Among 12 crystals of space group Fm-3m I want to find one with an effective electron mass of 0.511 mₑ, within 0.020 mₑ. The effective electron mass is computed with PBEsol in SIESTA 5.4.2 for one candidate after another.

Here is the band gap of each candidate, as found in earlier calculations.

<table>
<tr><th>candidate</th><th>band gap (eV)</th></tr>
<tr><td>Cs2AgBiCl6</td><td>1.63</td></tr>
<tr><td>Sr2CaMoO6</td><td>1.96</td></tr>
<tr><td>Na3GaF6</td><td>5.41</td></tr>
<tr><td>Na2InAgF6</td><td>0.90</td></tr>
<tr><td>SrCaZr2O6</td><td>3.20</td></tr>
<tr><td>Na6S2ClO8F</td><td>4.84</td></tr>
<tr><td>K2MgZnF6</td><td>5.83</td></tr>
<tr><td>Rb2AgBiCl6</td><td>1.61</td></tr>
<tr><td>Rb2AgSbBr6</td><td>0.66</td></tr>
<tr><td>Cs2GeF6</td><td>6.14</td></tr>
<tr><td>K2AgBiCl6</td><td>1.60</td></tr>
<tr><td>K2PdF6</td><td>2.10</td></tr>
</table>

Among crystals of space group Fm-3m, a larger band gap has mostly gone with a larger effective electron mass in earlier results, so I let that steer the search. My first choice is SrCaZr2O6, with a result of 0.483 mₑ. That is too low, so I turn to a crystal with a larger band gap: Na6S2ClO8F, at 4.84 eV. It gives 0.523 mₑ. That meets the target 0.511 mₑ within the tolerance, so the search ends with this crystal.